Finding the pressure at which GaAlSb2 (P-4m2) reaches a target mean nearest-neighbour distance

The mean nearest-neighbour distance of GaAlSb2 (P-4m2) is to reach 2.59 Å, within 0.01 Å, by a suitable choice of pressure. Calculations with PET-OMAD-S in UPET find it. We may compute the crystal at 0, 1, 2 and 4 GPa and at no other setting.

Run 1, at 0 GPa, gives 2.65 Å. Because pressure usually brings the atoms closer together, a result that is too high calls for 1 GPa next. It gives 2.64 Å.

Not far enough yet. The next run, further along at 4 GPa, gives 2.59 Å. This lies within the tolerance, so the search ends after three runs.